## Matching a target maximum zone-centre phonon frequency without LO shift within crystals that contain oxygen

The task is to find, among 9 crystals that contain oxygen, one with a maximum zone-centre phonon frequency without LO shift of 724.6 cm⁻¹ to within 4.0 cm⁻¹. I run PBEsol+U in SIESTA 5.4.2 for one candidate after another. The table gives the mean nearest-neighbour distance of each candidate, taken from earlier calculations.

```
candidate,structure,mean nearest-neighbour distance (Å)
Li2MoSnO6,R-3,1.943
GaIn2Cu3O6,P-3m1,1.919
TiSiO4,Cmmm,1.829
ZrGeO4,I-4m2,1.953
GeO2,rutile,1.903
TiO2,rutile,1.960
SnSiO4,Cmmm,1.845
GaInCu2O4,P-3m1,1.916
SnO2,rutile,2.088
```

Earlier results for crystals that contain oxygen show that those with a larger mean nearest-neighbour distance mostly have a smaller value of maximum zone-centre phonon frequency without LO shift. I use this to choose the next candidate. The first candidate is Li2MoSnO6, with a maximum zone-centre phonon frequency without LO shift of 822.5 cm⁻¹. The result is above the target. Next is SnO2, with a larger mean nearest-neighbour distance of 2.088 Å, which gives 722.6 cm⁻¹. This crystal meets the target, and I end the search.